We look for the strain along [0001] under uniaxial stress that gives ZrHfN2 (P-6m2) a volume per atom of 11.78 Å³, within 0.01 Å³. Each run is a PET-MAD-S 1.6 calculation in UPET. Pick the setting from this list: -3, -2, -1 and 0 %. Other values cannot be run.

At -1 %, the first run gives 11.71 Å³.

The current value is too low. Because stretching a crystal usually gives it more volume, the next setting is 0 %. This run gives 11.78 Å³. This is close enough to 11.78 Å³. We stop after two runs.